## Finding the number of layers that gives HfS2 (CdI2 type) its wanted effective hole mass

The task: find the number of layers that gives HfS2 (CdI2 type) an effective hole mass of 0.28 mₑ, within 0.01 mₑ. We use PBE+D3(BJ) in GPAW. The available runs use 1, 2, 3 and 4 layers, and nothing lies in between.

We start at 1 layer and obtain 0.25 mₑ.

The search starts at the end of the available range, but the value there is too low. As a result, every remaining candidate lies on one side, and 2 layers comes next. It yields 0.26 mₑ.

The direction is right, the step too small. At 4 layers, further along, we obtain 2.44 mₑ.

Since the results at 2 layers and 4 layers bracket the target, we try 3 layers, which lies between them, and obtain 0.28 mₑ.

The result falls within the tolerance, which completes the search.